Goal: find the biaxial strain in the (001) plane at which GaInAs2 (P-4m2) has a band gap of 0.31 eV, within 0.01 eV. We use HSE06 calculations in VASP 6.6.1. The crystal structures were relaxed with PBE before these calculations. The data set covers -1.5, -0.75, 0, +0.75 and +1.5 % and no other settings.

The search begins at 0 %, with a result of 0.39 eV. This is above the target, and the direction is not yet known. The next run is at -1.5 % and gives 0.45 eV. The last two runs give a linear estimate of about +2.00 %. The next run is at +1.5 %, the nearest available setting. It gives 0.30 eV. The target is met within the tolerance. The search ends after three runs.